**Searching among crystals of space group I4/m for a wanted minimum direct gap**

Our question: among 9 crystals of space group I4/m, which one has a minimum direct gap of 2.88 eV, to within 0.08 eV? Each candidate is calculated separately with WC in SIESTA 5.4.2. Earlier calculations give the volume per atom for every candidate, as shown in the following table.

| candidate | volume per atom (Å³) |
|---|---|
| Li2LuCl5 | 22.569 |
| ZrO2 | 14.243 |
| Sr2HfPbO6 | 14.158 |
| Ca2ZrTiO6 | 12.069 |
| Sr2ScNbO6 | 12.990 |
| Sr2HfSnO6 | 13.452 |
| Sr2ZrTiO6 | 12.801 |
| HfO2 | 13.932 |
| Sr2HfTiO6 | 12.620 |

Among crystals of space group I4/m, earlier results show that the minimum direct gap is mostly larger when the volume per atom is larger. This guides our choice of candidate. We start with ZrO2. The calculation gives 4.18 eV. The result is above the target. Following the rule of thumb, we move to a smaller volume per atom and choose Ca2ZrTiO6 (12.069 Å³), which gives 2.86 eV. This lies within the tolerance, so the search ends with this crystal.